**A worked example: thickness of a film with (001) faces and the ionisation energy of SnF2 (P4_12_12)**

Here we search for one setting. What thickness of a film with (001) faces brings the ionisation energy of SnF2 (P4_12_12) to 6.81 eV? We accept any result within 0.01 eV. The runs use GPAW with PBE0@PBE. Before these calculations, each structure was relaxed with PBE. Runs are possible at 6.4, 10.7, 15 and 19.3 Å, and at no other setting.

First try: 15 Å. This gives 6.86 eV.
Too high. We need a second point to see which way the value moves. At 19.3 Å it is 7.01 eV.
The last step went the wrong way. So we go to the other side, to 10.7 Å. It gives 6.81 eV.
That meets the tolerance. No further runs are needed.

For reference, the next table repeats each run from the text above, in the sequence in which the runs were carried out.

```
thickness (Å)  ionisation energy (eV)
15                               6.86
19.3                             7.01
10.7                             6.81
```